Finding the biaxial strain in the (001) plane that gives BaZr2PbO6 (Pmm2) the wanted in-plane stress

To find out at which biaxial strain in the (001) plane the in-plane stress of BaZr2PbO6 (Pmm2) equals -7.522 GPa within 0.800 GPa, a series of LDA runs was made in Quantum ESPRESSO. Keep in mind that results exist only at -3, -1.5, +1.5 and +3 %.

At -1.5 %, the first result is -4.307 GPa. So far the result is too high. We know that more stretching needs more tensile stress, so the search moves to -3 %. That run gives -7.987 GPa. Done: -3 % gives -7.987 GPa, which meets the target of -7.522 GPa. In all, the search needed two runs.